### Selecting from single layers by electron affinity

Using GPAW with PBEsol+D3, we go through 8 single layers, one at a time, to find an electron affinity of 4.1 eV within 0.1 eV. The crystal structures were relaxed beforehand with PBE+D3(BJ). The table below lists the band gap for every candidate, taken from earlier calculations.

```
candidate  band gap (eV)
Mg2BrCl3           5.535
Ga3SeS2            2.157
SiS2               3.171
BaSnF4             4.153
Bi2TeSe2           1.090
Bi3SbTe6           0.943
InSe               1.691
Mg2H2O3            2.800
```

In earlier results for single layers, band gap and electron affinity mostly move in opposite directions: a larger band gap tends to mean a smaller electron affinity.

The search begins with Mg2H2O3, which gives 1.0 eV. We need to go up, so we try a smaller band gap: Bi3SbTe6 at 0.943 eV, which gives 4.1 eV. This is close enough, so the search ends with this crystal after two runs.